Which of 8 films that contain tellurium has an electron affinity of 4.147 eV, within 0.030 eV? The electron affinity is calculated with PW91 in VASP 6.6.1, one candidate at a time. Before these calculations, each structure was relaxed with PBEsol. Values of band gap for the candidates, taken from earlier calculations:

```
candidate             crystal structure                     film  band gap (eV)
SnPb4TeSe4(11-20)                   R3m                    4.3 Å          1.281
Lu2Tl5Bi3Te10(11-20)                  –  11 Å, Lu at the surface          0.462
Zn2HgTe2Se(11-20)                  P3m1                    8.6 Å          1.293
SnPbTeS(11-20)                      R3m                    8.6 Å          0.847
Ge2SnTe2Se(010)                      Cm                   10.4 Å          0.420
AgInTe2(11-20)                      R3m                    4.6 Å          1.602
SrTe(110)                     rock salt                    7.0 Å          1.018
Ge2Sb2Te5(010)                       Cm                   12.0 Å          0.420
```

In earlier results for films that contain tellurium, the electron affinity is mostly smaller where the band gap is larger. Candidates are chosen accordingly.

First candidate: Zn2HgTe2Se(11-20), giving 3.939 eV.

To bring the value up, SrTe(110) with a smaller band gap (1.018 eV) is calculated next: 2.783 eV.

SrTe(110) moved the result away from the target, so the band gap is not the only factor. The search continues. To bring the value up, Ge2SnTe2Se(010) with a smaller band gap (0.420 eV) is calculated next: 4.162 eV.

This crystal meets the target 4.147 eV within the tolerance and ends the search after three runs.